**Biaxial strain in the (001) plane as a control on the volume per atom of Si4GeSn3 (P2)**

We sought the biaxial strain in the (001) plane at which the volume per atom of Si4GeSn3 (P2) reached 24.77 Å³ to within 0.04 Å³, using GFN1-xTB calculations in tblite. The search was limited to the settings for which runs were possible, namely -3, -2, -1 and 0 %.

The first run, at -1 %, gave 24.56 Å³. The result so far was too low. It is known that stretching a crystal usually gives it more volume, so 0 % was chosen next and gave 24.79 Å³. That met the target. The final setting was 0 %, giving 24.79 Å³, after two runs.